Using PBE+D3(BJ) in the unnamed code, we search for the biaxial strain in the plane normal to [001] at which the volume per atom of WSe2 (2H-MoS2 type) equals 19.67 Å³, give or take 0.07 Å³. Calculations are available only at -4.25, -1.83, -1.55, -0.64 and 0 %, so the answer has to be one of these settings.

Starting at -4.25 %, we find 18.50 Å³. -1.83 % is the next choice: the value is too low, and stretching a crystal usually gives it more volume. It yields 19.26 Å³. A straight line through the last two runs reaches the target at about -0.52 %. The nearest available setting is -0.64 %, which gives 19.64 Å³. This lies within the tolerance, so 19.67 Å³ counts as reached after three runs in total.

The complete sequence of runs is set out in the following table.

| strain (%) | volume per atom (Å³) |
|---|---|
| -4.25 | 18.50 |
| -1.83 | 19.26 |
| -0.64 | 19.64 |